The question is at which biaxial strain in the (111) plane the mean nearest-neighbour distance of MgO (rock salt) reaches 2.1270 Å, within 0.0030 Å. I answered it with LDA calculations in SIESTA 5.4.2. The choice is limited to 0, +1.5, +3 and +4.5 %, so any answer has to be one of those.

The first run, at 0 %, gives 2.0929 Å. The value so far is too low. Since stretching a crystal usually moves its atoms apart, the next setting to try is +1.5 %, and that gives 2.1103 Å. A straight line through the last two runs reaches the target at about +2.9 %. The nearest available setting is +3 %, which gives 2.1278 Å. That is within the tolerance, so the search stops here.